# The band gap across crystals that contain tellurium: finding a match to a target

Here the search runs over 12 crystals that contain tellurium, seeking a band gap of 1.2 eV within 0.1 eV. We compute one candidate at a time, with PBEsol in GPAW. The crystal structures had been relaxed beforehand with a different method, r2SCAN. As a guide, the following table lists the mean atomic mass of each candidate, which is known beforehand.

\begin{tabular}{lrr}
\hline
candidate & structure & mean atomic mass (u) \\
\hline
HfSnTeSe2S & P1 & 102 \\
ZnPbTe2 & R-3m & 132 \\
Mg5CdTe6 & P31m & 83 \\
Sr2CuTeO6 & I4/m & 46 \\
GeSnTeSe & R3m & 99 \\
Cd2TeSe & P4/nmm & 108 \\
Bi4TeSO4 & Cmmm & 106 \\
K2Te & antifluorite & 69 \\
AlGaTe2 & I4/mcm & 88 \\
ZnHgTeSe & P3m1 & 118 \\
MgZnTe2 & P3m1 & 86 \\
Li2YSbTe3Se & Pm & 86 \\
\hline
\end{tabular}

Among crystals that contain tellurium, a higher mean atomic mass has mostly gone together with a smaller band gap in earlier results, and we use this to choose.

We calculate ZnPbTe2 first and obtain 0.0 eV.

The result lies below the target. We therefore move to AlGaTe2, with a lower mean atomic mass of 88 u, and obtain 0.3 eV.

Since this falls short, we choose a candidate with a lower mean atomic mass, namely K2Te (69 u). Its result is 1.9 eV.

The linear estimate from the last two results places the target near a mean atomic mass of 77 u. The closest remaining candidate is Mg5CdTe6, at 83 u, which yields 1.9 eV.

The result lies above the target. We therefore move to MgZnTe2, with a higher mean atomic mass of 86 u, and obtain 1.2 eV.

That matches 1.2 eV within the tolerance, so this crystal is the one sought, found after five runs.